Question: which of the 12 films that contain nitrogen reaches a density of states near the Fermi level of 0.416 states/eV per atom, within 0.020 states/eV per atom? It is answered by calculating one candidate at a time with PBE in VASP 6.6.1. Earlier calculations give the following values of mean nearest-neighbour distance for the candidates.

| candidate | crystal structure | film | mean nearest-neighbour distance (Å) |
|---|---|---|---|
| Hf3CN2(001) | I4/mmm | 20.7 Å | 2.2507 |
| MgRuN2(11-20) | R3m | 6.5 Å | 1.8999 |
| VMoN2(11-20) | P-6m2 | 5.6 Å | 2.0065 |
| BaMg2N2(110) | – | 11 Å, Ba at the surface | 2.1798 |
| Zr2HfN3(110) | I4/mmm | 9.2 Å | 2.2121 |
| HfMoN2(11-20) | P-6m2 | 4.5 Å | 2.0473 |
| ZrHfN2(010) | C2/m | 8.1 Å | 2.1762 |
| TaW2CN2(010) | Amm2 | 8.8 Å | 2.1363 |
| Ti4NbN5(001) | Immm | 15.2 Å | 2.0725 |
| Ti2N(001) | rutile | 4.6 Å | 1.9663 |
| HfTi2N3(110) | – | 9 Å, Hf at the surface | 2.1044 |
| HfTiN(010) | Cmmm | 15.1 Å | 2.1364 |

For films that contain nitrogen, earlier results suggest that a larger mean nearest-neighbour distance mostly comes with a lower density of states near the Fermi level. The candidates are picked with this in mind.

First comes HfTiN(010). Its density of states near the Fermi level is 0.772 states/eV per atom.

The result lies above the target, so Hf3CN2(001), whose mean nearest-neighbour distance is larger at 2.2507 Å, is tried. It gives 0.231 states/eV per atom.

From the last two results, a linear estimate points to a mean nearest-neighbour distance of about 2.2116 Å. Of the remaining crystals, Zr2HfN3(110), at 2.2121 Å, is nearest. It gives 0.402 states/eV per atom.

Match found. The search is complete after three runs.